**Choice of biaxial strain in the (0001) plane for a target maximum atomic spin moment in Ca3VAs2C (P-6m2)**

For Ca3VAs2C (P-6m2) I look for the biaxial strain in the (0001) plane that brings the maximum atomic spin moment to 2.08 μB within 0.01 μB. The runs are BLYP calculations done in SIESTA. Before these calculations I relaxed the crystal structures with a different method, PBEsol. The available settings are limited to 0, +1, +2 and +3 %. No other settings can be run.

I start at +2 % and obtain 2.12 μB. This lies too high, but from one point I cannot tell which way the setting should move. A second run at +1 % gives 2.08 μB. This result lies close enough to 2.08 μB, and the search ends after two runs.